To find the biaxial strain in the (001) plane at which the maximum atomic spin moment of NaFe4Sb12 (Im-3) comes to 0.83 μB (within 0.01 μB), I ran PBE calculations in VASP. Runs were only possible at 0, +1.5, +3 and +4.5 %, so the answer is limited to those points.

A first run at +1.5 % yields 0.86 μB. To see which way to go from a value that is too high, a second run at +3 % is needed. It gives 0.89 μB. A straight line through the last two runs reaches the target at about 0.0 %. The nearest available setting is 0 %, which gives 0.83 μB. That is within tolerance of the target, so the search stops here.